Target: a formation energy of -1.5557 eV/atom, within 0.1000 eV/atom, among 11 crystals of four elements. Each candidate is calculated in turn with SCAN in VASP 6.6.1.

The candidates, with their known mean atomic mass:

| candidate | structure | mean atomic mass (u) |
|---|---|---|
| LuScAl2S6 | P2_1/c | 46.62 |
| SrHf2PbO6 | P4/mmm | 74.78 |
| CsLuCdS3 | Cmcm | 86.08 |
| InNiAuSn | P3m1 | 122.30 |
| In4BiSbP2 | Pmm2 | 106.50 |
| BaCaZr2O6 | P4/mmm | 45.59 |
| Ba2HfTiO6 | P4/mmm | 59.70 |
| SiGeSn2O8 | Immm | 38.84 |
| HfTaRu4Si4 | P4/mmm | 87.61 |
| BaSrZr2O6 | Amm2 | 50.34 |
| AlIn4AsP4 | Imm2 | 68.51 |

For crystals of four elements, earlier results show mean atomic masses and formation energies rising together in most cases, and the choice of candidates follows this.

The formation energy of BaCaZr2O6, the first candidate, comes out as -3.5924 eV/atom.

The result is too low. Next is CsLuCdS3, whose mean atomic mass is higher (86.08 u), giving -1.6251 eV/atom.

The result is within tolerance, and the search ends with this crystal after two runs.